The in-plane stress of Zn2SiO4 (I-42d) depends on the biaxial strain in the (001) plane, and PET-OMat-S runs in UPET are used to find where it reaches 1.74 GPa, within 0.20 GPa. The workflow accepts -1.5, -0.75, +0.75 and +1.5 % as settings and no others.

The search starts at -1.5 %, where the result is -1.88 GPa. It is known that more stretching needs more tensile stress. As the value so far is too low, +0.75 % is the appropriate next setting. It yields 1.03 GPa.

A straight line through the last two runs reaches the target at about +1.30 %. The nearest available setting is +1.5 %, which gives 2.13 GPa. Between +0.75 % and +1.5 % the result passes the target of 1.74 GPa, but both values stay outside the tolerance and no further setting is available. The best result is 2.13 GPa, at +1.5 %. A straight line through the two results reaches the target at about +1.23 %.